Identifying a crystal among crystals that contain copper with a required density

This brief records a search among 10 crystals that contain copper for a density of 4.2 g/cm³ (tolerance 0.3 g/cm³). Each candidate is calculated in turn with the unnamed code at the r2SCAN level. Known values of mean atomic mass for the candidates are listed in the following table.

| candidate | mean atomic mass (u) |
|---|---|
| Sc2CuO4 (I4/mmm) | 31.1 |
| TiAl4Cu (I4/mmm) | 36.6 |
| CuP2 (P2_1/c) | 41.8 |
| Cu2ZnSnS4 (I-42m) | 54.9 |
| CuPd (R-3m) | 85.0 |
| NiCu9Pt2 (Cmmm) | 85.1 |
| Al4CuMo (I4/mmm) | 44.6 |
| AlCoCuRu (P4mm) | 62.6 |
| Cu2O (Pn-3m) | 47.7 |
| La2CuO4 (I4/mmm) | 57.9 |

The selection is guided by a trend seen in earlier results for crystals that contain copper: those with a higher mean atomic mass tend to have a higher density.

The first candidate is NiCu9Pt2, with a density of 11.7 g/cm³. The value lies above the target. Moving to a lower mean atomic mass, the next choice is TiAl4Cu (mean atomic mass: 36.6 u), with the result 3.3 g/cm³. From the last two results, a straight line indicates a mean atomic mass of roughly 41.8 u. CuP2, whose mean atomic mass of 41.8 u is nearest among those left, gives 4.3 g/cm³. This candidate satisfies the target within the tolerance, which completes the search after three runs.